Runs with PBEsol in CP2K are used to determine the pressure at which ZrTaNb4N6 (C2/m) has a lattice parameter b of 3.1089 Å, within 0.0010 Å. Calculations are available only at 0, 2.5, 5 and 7.5 GPa.

The search begins at 0 GPa, which gives 3.1244 Å. At this stage the result is too high. It is known that pressure usually shortens the lattice parameters, so the search moved to 5 GPa, which gave 3.1095 Å. This lies within the tolerance, so the search ends here.